Target: a Young's modulus of 71 GPa within 1 GPa, among 9 crystals of space group R3m. Each candidate was calculated individually with Stillinger-Weber using LAMMPS 22 Jul 2025. Earlier calculations give the following values of the mean nearest-neighbour distance for the candidates.

```
candidate      mean nearest-neighbour distance (Å)
Cd2TeSe                                       2.67
Hg4Te3Se                                      2.73
Hg5Se2S3                                      2.56
Zn2CdHgS4                                     2.40
ZnHg4S5                                       2.47
Zn3CdTe3Se                                    2.57
Zn8Hg2Te4SeS5                                 2.46
Cd3Hg4Se3S4                                   2.55
Zn2Cd3Se2S3                                   2.45
```

Among crystals of space group R3m, a larger mean nearest-neighbour distance has mostly gone with a lower Young's modulus in earlier results, and the selection was made accordingly. The calculation for Zn2CdHgS4, taken first, yields 86 GPa. The value lies above the target. Zn8Hg2Te4SeS5, whose mean nearest-neighbour distance is larger at 2.46 Å, was calculated next and gives 78 GPa. To lower the result, a candidate with a larger mean nearest-neighbour distance was selected: ZnHg4S5, with 2.47 Å. It gives 71 GPa. With 71 GPa, ZnHg4S5 satisfies the target of 71 GPa. In total, three runs were made.